Lattice parameter a of Mg3CdO4 (Cm) as a function of pressure

This search seeks the pressure at which the lattice parameter a of Mg3CdO4 (Cm) equals 10.699 Å within 0.010 Å, computed with PBEsol in VASP. Calculations are available only at 0, 2, 4 and 6 GPa.

Starting at 0 GPa gives 10.728 Å. Because pressure usually shortens the lattice parameters, a value that is too high points to 2 GPa. It gives 10.676 Å. Settings 0 GPa and 2 GPa are neighbours whose results enclose the target of 10.699 Å. Neither is within tolerance, so no setting qualifies. The closest result, 10.676 Å, comes from 2 GPa. A linear estimate places the target at about 1.1 GPa.